## Pressure needed to reach a target mean nearest-neighbour distance in Pb2SeS (R-3m)

The task is to find the pressure at which Pb2SeS (R-3m) has a mean nearest-neighbour distance of 2.9830 Å, to within 0.0030 Å. The calculations use PBEsol in ABINIT. The runs were limited to 0, 1.5, 3 and 4.5 GPa, and any answer has to be chosen from among these settings.

We begin at 3 GPa, where the calculation gives 2.9350 Å.

The value so far is too low. Since pressure usually brings the atoms closer together, the next setting to try is 1.5 GPa, which gives 2.9580 Å.

The last two results, joined by a straight line, reach the target at about -0.1 GPa. Taking the nearest available setting, 0 GPa, gives 2.9829 Å.

That result is close enough to the target of 2.9830 Å, and no further runs are needed.